# Search over pressure for a target mean nearest-neighbour distance of HfZnP2 (R3m)

The question was at which pressure the mean nearest-neighbour distance of HfZnP2 (R3m) reached 2.4176 Å, within 0.0020 Å. I answered it with calculations using PET-MAD-S 1.6 in UPET 0.3.1. I was limited to runs at 0, 1, 2 and 4 GPa, so no intermediate settings were tried.

At 2 GPa, the first result was 2.4069 Å.

With the result too low, I used the fact that pressure usually brings the atoms closer together to pick the side of the next step. 1 GPa gave 2.4171 Å.

The result was within the tolerance, which ended the search after two runs.